The goal is a maximum zone-centre phonon frequency without LO shift of 322.0 cm⁻¹, within 20.0 cm⁻¹, among 8 crystals of space group Imm2 that contain oxygen. The candidates are calculated one by one with r2SCAN in the unnamed code. We already have the mean atomic mass for all candidates, and it is listed here.

```
candidate   mean atomic mass (u)
Mg2Zn2CdO5                 37.18
Sr2Ca2As2O                 60.18
Zn2CdO3                    48.53
Sr2Ca2Sb2O                 73.56
LuYSc2O6                   44.98
Sr2Ca2Bi2O                 98.48
NaLaZr2O6                  44.03
ZnSiO3                     28.29
```

The choice is guided by a pattern seen in earlier results for crystals of space group Imm2 that contain oxygen: a higher mean atomic mass mostly comes with a lower maximum zone-centre phonon frequency without LO shift.

Starting with Mg2Zn2CdO5, the maximum zone-centre phonon frequency without LO shift is 609.4 cm⁻¹. That is too high, so a crystal with a higher mean atomic mass is next: Sr2Ca2Sb2O, whose mean atomic mass is 73.56 u. It gives 352.7 cm⁻¹. Because the result is too high, we choose Sr2Ca2Bi2O next, whose mean atomic mass of 98.48 u is higher. Its value is 330.8 cm⁻¹. This is the crystal we were looking for, so the search ends here, after three runs.